**Finding the pressure at which Ti2SiPb3O9 (P4/mmm) reaches a target density**

We determine at what pressure the density of Ti2SiPb3O9 (P4/mmm) comes to 8.39 g/cm³ within a tolerance of 0.02 g/cm³. The calculations are carried out with PET-OMat-S in UPET. The setup permits computations at 0, 2.5, 5, 7.5 and 10 GPa, and no further settings are included in the series.

The first run, at 0 GPa, gives 8.27 g/cm³. As the current result is too low and pressure raises the density, the search continues on the side this indicates, with 5 GPa. That run gives 8.50 g/cm³. The linear estimate from the last two runs places the target at roughly 2.6 GPa, so the next run is made at 2.5 GPa, the nearest setting available. It gives 8.39 g/cm³. Since this falls inside the tolerance, the search ends, after three runs in total.